Which of 11 films with (11-20) faces has an ionisation energy of 4.425 eV, within 0.050 eV? Candidates are calculated one by one with PBE in GPAW. Structures come from an earlier relaxation with PBEsol.

Candidates and their band gap, from earlier calculations:

```
candidate            crystal structure                    film  band gap (eV)
Al4Ga2Sb3As3(11-20)                  –  9 Å, As at the surface           0.82
InAgTeS(11-20)                     R3m                   4.0 Å           2.56
GaP(11-20)                    wurtzite                   5.7 Å           1.13
AgBiS2(11-20)                     R-3m                   8.3 Å           1.72
AlGaSbAs(11-20)                   P3m1                   8.3 Å           1.03
MgZnO2(11-20)                     P3m1                   9.8 Å           2.13
In3Sb2P(11-20)                    P3m1                   4.5 Å           1.39
GaInSbN(11-20)                    P3m1                   7.7 Å           0.21
CdS(11-20)                    wurtzite                  12.4 Å           1.70
Cd2HgTe2Se(11-20)                 P3m1                   9.0 Å           1.14
CaPbS2(11-20)                     R-3m                   8.1 Å           1.90
```

In earlier results on films with (11-20) faces, band gaps and ionisation energies mostly rise together: a larger band gap, a higher ionisation energy. That guides the choice. To begin, Al4Ga2Sb3As3(11-20) was calculated. It gives 4.918 eV. The last result is above the target, so the search moves to a smaller band gap. GaInSbN(11-20), with 0.21 eV, gives 4.402 eV. That matches 4.425 eV within the tolerance, so this is the crystal.